To find the pressure that gives TaAlCoRu (P4mm) a density of 11.16 g/cm³ (within 0.02 g/cm³), I ran CP2K 2026.2 with PBE at several settings. We can only run it at 0, 2, 4 and 6 GPa.

At 0 GPa, the result was 10.87 g/cm³. So far the value is too low. Since pressure raises the density, the next setting should be 2 GPa. It gives 10.97 g/cm³.

A straight line through the last two runs reaches the target at about 5.8 GPa. The nearest available setting is 6 GPa. It gave 11.17 g/cm³. This lies within the tolerance of the target. The search took three runs.